Which of 11 films with (001) faces has an ionisation energy of 9.801 eV, within 0.200 eV? The ionisation energy is calculated with HSE06@PBE in GPAW 26.7.0, one candidate at a time. All structures come from an earlier relaxation with PBE. The table gives the band gap of the candidates, known from earlier calculations.

```json
[
  {"candidate": "CsBSe3(001)", "crystal structure": "P2_1/c", "film": "12.2 Å", "band gap (eV)": 2.54},
  {"candidate": "MgZnO2(001)", "crystal structure": "–", "film": "9 Å, Zn at the surface", "band gap (eV)": 2.92},
  {"candidate": "ZnF2(001)", "crystal structure": "rutile", "film": "4.8 Å", "band gap (eV)": 6.15},
  {"candidate": "Si(001)", "crystal structure": "diamond", "film": "13.7 Å, H-capped", "band gap (eV)": 1.65},
  {"candidate": "RbH(001)", "crystal structure": "rock salt", "film": "6.0 Å", "band gap (eV)": 3.63},
  {"candidate": "NaBiSe2(001)", "crystal structure": "Fd-3m", "film": "12.1 Å", "band gap (eV)": 2.07},
  {"candidate": "BaAg2SnS4(001)", "crystal structure": "I222", "film": "12.5 Å", "band gap (eV)": 1.87},
  {"candidate": "BaSiN2(001)", "crystal structure": "Cmce", "film": "11.5 Å", "band gap (eV)": 2.95},
  {"candidate": "HfSnO4(001)", "crystal structure": "P2/c", "film": "5.3 Å", "band gap (eV)": 3.72},
  {"candidate": "HfO2(001)", "crystal structure": "P2_1/c", "film": "5.2 Å", "band gap (eV)": 6.07},
  {"candidate": "NaBiO2(001)", "crystal structure": "C2/c", "film": "9.6 Å", "band gap (eV)": 2.97}
]
```

The search is guided by a trend seen in earlier results for films with (001) faces: where the band gap is larger, the ionisation energy is mostly higher as well. The first candidate is RbH(001), with an ionisation energy of 4.245 eV. Too low, so the search moves to a larger band gap. The choice is ZnF2(001), with 6.15 eV, which gives 9.876 eV. The result lies within the tolerance, so this crystal is the one sought. The search took two runs.